Which of 13 crystals of space group R3m reaches a formation energy of -0.7496 eV/atom, within 0.0500 eV/atom? We compute candidates one by one using r2SCAN in the unnamed plane-wave code.

Earlier calculations supply the volume per atom of the candidates. They appear in the following table.

| candidate | volume per atom (Å³) |
|---|---|
| Zn2CdHgS4 | 22.509 |
| HfSiC2 | 13.107 |
| AgSbSeS | 22.534 |
| Y2ScGaN4 | 12.481 |
| GaInSb2 | 32.033 |
| Ti2AlN | 13.074 |
| Sc2Al2SnC2 | 17.416 |
| GaInAs2 | 25.613 |
| BaCaTi2O6 | 12.327 |
| ZrVSiC | 13.905 |
| NbVCN | 9.991 |
| ZnPbTeSe | 33.876 |
| NbRuCN | 10.737 |

Among crystals of space group R3m, a larger volume per atom mostly goes with a higher formation energy, according to earlier results. The search uses this to pick candidates.

GaInSb2 goes first, with a formation energy of -0.2144 eV/atom.

The result lies above the target. Next is GaInAs2, whose volume per atom is smaller (25.613 Å³), and it yields -0.3923 eV/atom.

From the last two results, a straight line places the target at a volume per atom of about 12.719 Å³. Y2ScGaN4, with 12.481 Å³, lies closest and yields -1.4807 eV/atom.

A straight line through the last two results puts the target at a volume per atom of about 21.302 Å³. Of the candidates left, Zn2CdHgS4 comes nearest (22.509 Å³) and gives -0.7246 eV/atom.

That matches -0.7496 eV/atom, and the search ends with this crystal after four runs.